## Screening crystals that contain tin for a given mean nearest-neighbour distance

This section describes how I searched 15 crystals that contain tin for a mean nearest-neighbour distance of 2.726 Å (within 0.040 Å), computing the mean nearest-neighbour distance for each candidate in turn with r2SCAN in the unnamed code. For all candidates, the mean atomic mass is known beforehand. The values are listed below.

| candidate | mean atomic mass (u) |
|---|---|
| MgZnGeSnO6 (R3) | 38 |
| LiCo2Sn (Heusler) | 61 |
| SnPb3Te2S2 (P4/mmm) | 132 |
| Sn5PbSe6 (C2/m) | 106 |
| Pt2Sn3 (P6_3/mmc) | 149 |
| NiAg5Sn2 (Pm) | 104 |
| Ti4Fe8SnC3 (Pm-3m) | 50 |
| In2SnTe (I-42d) | 119 |
| HfSnSe4 (Imma) | 102 |
| SiGe2Sn3C2 (Cmm2) | 69 |
| HfSnO4 (I4_1/amd) | 60 |
| Zr3SnPb2O9 (P-3m1) | 63 |
| Cu2Sn (cubic Laves) | 82 |
| SiSn2 (P3m1) | 89 |
| Zn2GeSnO6 (R3) | 42 |

To choose among the candidates, I relied on earlier results for crystals that contain tin: in these, the mean nearest-neighbour distance is mostly larger where the mean atomic mass is higher. For the first candidate, In2SnTe, the calculation gives 2.837 Å. The value is above the target. Moving to a lower mean atomic mass, I calculated Sn5PbSe6, whose mean atomic mass is 106 u, and found 2.990 Å. Contrary to expectation, Sn5PbSe6 ends up further from the target, a reminder that the mean atomic mass is not all that counts. I continued from this point. To bring the result down, I turned to Cu2Sn, which has a lower mean atomic mass of 82 u. Its result is 2.678 Å. A linear estimate from the last two points gives a mean atomic mass of about 86 u, so I chose SiSn2, whose mean atomic mass of 89 u is the nearest among the remaining candidates. This gives 2.640 Å. The result for SiSn2 moved away from the target, contrary to the rule of thumb, so the mean atomic mass is clearly not the only factor. I continued the search from here. To raise the result, I turned to HfSnSe4, which has a higher mean atomic mass of 102 u. Its result is 2.689 Å. With this result, the crystal meets the target value 2.726 Å, and no further candidates were needed.